The aim is to find a crystal among 15 crystals that contain germanium whose elastic constant C12 is 49 GPa, accurate to 5 GPa. Candidates are run one at a time with PET-MAD-S 1.6 in UPET.

The table below lists the volume per atom for each candidate, taken from earlier calculations.

```json
[
  {"candidate": "GeSnPb2C2 (P3m1)", "volume per atom (Å³)": 21.585},
  {"candidate": "ZrSi3GeSnN8 (R3m)", "volume per atom (Å³)": 10.249},
  {"candidate": "Ta2Mo2Si7Ge (P4mm)", "volume per atom (Å³)": 13.946},
  {"candidate": "TaWGe (P3m1)", "volume per atom (Å³)": 16.969},
  {"candidate": "Pt4Si3Ge3 (P-6m2)", "volume per atom (Å³)": 16.878},
  {"candidate": "Ba3GeSe4 (Pm-3m)", "volume per atom (Å³)": 33.670},
  {"candidate": "BaPd2GeP (P4mm)", "volume per atom (Å³)": 20.338},
  {"candidate": "YGe2Pb2 (P-3m1)", "volume per atom (Å³)": 28.573},
  {"candidate": "Si3Ge4Pb (R3m)", "volume per atom (Å³)": 23.757},
  {"candidate": "ZrGeO4 (I4_1/a)", "volume per atom (Å³)": 10.465},
  {"candidate": "Ge2Sn9C (P3m1)", "volume per atom (Å³)": 30.570},
  {"candidate": "CuAuGe2 (P-3m1)", "volume per atom (Å³)": 17.311},
  {"candidate": "Si5Ge2SnC4 (P3m1)", "volume per atom (Å³)": 14.285},
  {"candidate": "Ti4ZnGeC2 (P-6m2)", "volume per atom (Å³)": 13.383},
  {"candidate": "Ge4SnPb3 (P3m1)", "volume per atom (Å³)": 31.412}
]
```

The choice is guided by earlier results for crystals that contain germanium, in which candidates with a larger volume per atom mostly have a lower elastic constant C12.

The search begins with Si5Ge2SnC4, giving 66 GPa. Too high, then, so we look for a larger volume per atom and pick TaWGe (16.969 Å³). The result is 105 GPa. For TaWGe, the result moves away from the target, which the rule of thumb did not lead us to expect. Other factors besides the volume per atom must play a part, so the search goes on. Since the value is too high, a crystal with a larger volume per atom comes next. That is Si3Ge4Pb, at 23.757 Å³, and it yields 40 GPa. The linear estimate from the last two results is a volume per atom of about 22.817 Å³. The closest remaining candidate is GeSnPb2C2, at 21.585 Å³, which gives 48 GPa. The result meets the target of 49 GPa, so this is the crystal we wanted.